Our target is an effective hole mass of 0.67 mₑ for MoS2 (P6_3/mmc), within 0.01 mₑ. We vary the number of layers and calculate each setting with non-SCC DFTB+LJ in DFTB+. rev-vdW-DF2 supplies the relaxed structures on which these calculations rest. Here the calculation accepts only a few settings, namely 1, 2, 3 and 5 layers.

We begin at 5 layers, which gives 0.65 mₑ.

Our first choice is the setting at one end of the range, and the result is too low. Only one side is left to search. We continue with 2 layers, which gives 0.72 mₑ.

Since 2 layers and 5 layers bracket the target, we try 3 layers, which lies between them, and get 0.67 mₑ.

The result matches 0.67 mₑ within the tolerance, which ends the search.